On the pressure at which TiCu (WC type) attains a prescribed density of states near the Fermi level

We seek the pressure at which TiCu (WC type) attains a density of states near the Fermi level of 1.159 states/eV per atom, within 0.006 states/eV per atom, using LDA calculations in Elk 10.4.9. Before these calculations, the structures were relaxed using r2SCAN. Calculations are, however, available only at 0, 1.5, 3 and 4.5 GPa, so the answer must be drawn from these settings alone.

We begin at 1.5 GPa, which gives 1.146 states/eV per atom. This is too low, and a single run does not show in which direction to proceed, so a second run is made at 4.5 GPa. It gives 1.094 states/eV per atom. The change moved the value away from the target, and 0 GPa, on the opposite side, is tried next. This yields 1.175 states/eV per atom. The available settings do not permit the target to be met. The results for 0 GPa and 1.5 GPa, which are neighbours, lie on either side of 1.159 states/eV per atom, yet each misses it by more than the tolerance. 1.5 GPa gives the closest value, 1.146 states/eV per atom. A straight line between the two results crosses the target at around 0.8 GPa.